The biaxial strain in the (0001) plane at which Ti2AlN (P6_3/mmc) reaches a target density

For Ti2AlN (P6_3/mmc), we search for the biaxial strain in the (0001) plane that brings the density to 4.537 g/cm³. A result within 0.010 g/cm³ counts as a match. The method is PBEsol, and the program is VASP 6.6.1. The runs are limited to -3, -2, -1 and 0 %.

We begin with a run at 0 %. It gives 4.406 g/cm³. The result was too low, so the setting had to change. From physics, stretching a crystal usually lowers its density. This points to -2 %, which gave 4.533 g/cm³. That is close enough to the target of 4.537 g/cm³. The search stops here.